# Which biaxial strain in the (0001) plane yields the wanted density for SiSn (P-6m2)

Runs with PET-OMat-S+D3(BJ) in UPET search for the biaxial strain in the (0001) plane that brings the density of SiSn (P-6m2) to 4.604 g/cm³, within 0.010 g/cm³. Runs are possible only at -2.4, -1.6, -0.8 and 0 %.

Starting at -1.6 % yields 4.633 g/cm³. Because stretching a crystal usually lowers its density, a value that is too high calls for a move toward -0.8 %. There the result is 4.573 g/cm³. The search ends without a match. Between the neighbouring settings -1.6 % and -0.8 % the target of 4.604 g/cm³ is crossed, yet both results miss the tolerance. -1.6 % comes closest, at 4.633 g/cm³. Linear interpolation puts the target near -1.21 %.